# Finding the biaxial strain in the (10-10) plane that gives La2Al3Ga3Pd4 (P6/mmm) a chosen density

Calculations with PBE in SIESTA are used to find the biaxial strain in the (10-10) plane at which La2Al3Ga3Pd4 (P6/mmm) has a density of 7.19 g/cm³. A deviation of up to 0.02 g/cm³ is accepted. The search is limited to the settings -1, 0, +1 and +2 %, since runs are possible there and nowhere else.

Starting at +2 %, the calculation gives 7.07 g/cm³.

So far the result is too low. It is known that stretching a crystal usually lowers its density. This points to 0 % as the next setting, which gives 7.25 g/cm³.

Drawing a straight line through the last two results puts the target near +0.7 %. The next run is at +1 %, the nearest setting available, and gives 7.16 g/cm³.

The target of 7.19 g/cm³ falls between two neighbouring settings, 0 % and +1 %. Neither result is close enough. The closer of the two is +1 %, which gives 7.16 g/cm³. Drawing a straight line between the results, the target corresponds to about +0.7 %.